At which biaxial strain in the (100) plane does the mean nearest-neighbour distance of TaReSi (Ima2) reach 2.522 Å, within 0.001 Å? Calculations with PET-MAD-S 1.6 in UPET 0.3.1 answer this. The runs are limited to 0, +0.5, +1 and +1.5 %.

A run at 0 % comes first. It gives 2.519 Å. So far the result is too low. Since stretching a crystal usually moves its atoms apart, the next run uses +1 %. The result is 2.525 Å. A straight line through the two latest points suggests +0.50 %. Running at +0.5 %, as close as the settings allow, gives 2.522 Å. This falls within the tolerance of the target value, 2.522 Å. The search ends after three runs.